Among 14 crystals that contain oxygen, the one with a band gap of 8.01 eV, within 0.20 eV, is sought. The band gap is calculated for one candidate at a time with GLLB-SC in GPAW 26.7.0. Structural relaxation was carried out with PBEsol before the calculations reported here.

Known values of the mean atomic mass are collected for every candidate in the table below.

| candidate | mean atomic mass (u) |
|---|---|
| YScGa2O6 (P2_1/c) | 36.93 |
| ZnO (wurtzite) | 40.69 |
| BaAg2O2 (I4_1/amd) | 77.01 |
| Si3GeO8 (P3) | 23.74 |
| ZnIn2O4 (spinel) | 51.29 |
| ZrTiO4 (I4_1/a) | 33.85 |
| TiSi2GeN4O2 (P1) | 26.47 |
| TaAlO4 (C2/c) | 45.32 |
| CaTiO3 (P4mm) | 27.19 |
| ZrTiO4 (R-3m) | 33.85 |
| Li2SnO3 (Cmc2_1) | 30.10 |
| YCuO2 (R-3m) | 46.11 |
| GaHO2 (Pmn2_1) | 25.68 |
| Sc2Si2O7 (C2/m) | 23.46 |

In earlier results for crystals that contain oxygen, the mean atomic mass and the band gap mostly change in opposite directions. This relation, limited to crystals that contain oxygen, served as a guide in the search.

1. Starting with YCuO2, a value of 4.92 eV is obtained.
2. A crystal with a lower mean atomic mass is required because the result lies below the target. Sc2Si2O7, with a mean atomic mass of 23.46 u, is calculated next and gives 8.01 eV.

This is within the tolerance of the target, 8.01 eV, and this crystal is therefore identified as the one sought. The search ended after two runs.